# W3Mo5N8 (P3m1): adjusting strain along [0001] under uniaxial stress to reach a set density

We looked for the strain along [0001] under uniaxial stress at which W3Mo5N8 (P3m1) has a density of 11.57 g/cm³, to within 0.01 g/cm³, using PET-OMat-S in UPET 0.3.1. Calculations could be set up at 0, +0.8, +1.6 and +2.4 % and at no other settings.

At 0 %, the first calculation gave 11.67 g/cm³.

Because stretching a crystal usually lowers its density and the last result was too high, the next setting followed directly: +1.6 %. Its run gave 11.56 g/cm³.

With that, the target was met and the search was closed.